A search of crystals of space group I-4m2 for a prescribed band gap

The target is a band gap of 1.7 eV, with a tolerance of 0.1 eV, and the candidates are 10 crystals of space group I-4m2. Their band gap is calculated individually with optB88-vdW in SIESTA 5.4.2. The volume per atom of each candidate is known from earlier calculations and is listed in the following table.

| candidate | volume per atom (Å³) |
|---|---|
| SnPb | 31.62 |
| AlGa2N3 | 11.48 |
| Sc2SnTe4 | 31.76 |
| ZnSn | 23.43 |
| Sc2AsPO8 | 11.29 |
| KMg2AsS | 29.93 |
| Ga2InN3 | 13.29 |
| PbBi2Te4 | 37.61 |
| ScGa2N3 | 12.82 |
| ZrHfSi2O8 | 11.06 |

Earlier results for crystals of space group I-4m2 show that those with a larger volume per atom mostly have a smaller band gap. This guides the choice of the next candidate.

The search begins with Ga2InN3. Its band gap is 0.5 eV. Since the value is too low, the search moves to a smaller volume per atom and takes ZrHfSi2O8 (11.06 Å³), which yields 4.6 eV. A straight line through the last two results places the target at a volume per atom of about 12.64 Å³. Of the remaining candidates, ScGa2N3 comes nearest (12.82 Å³), and it gives 1.8 eV. This is the crystal that was looked for, and the search stops here.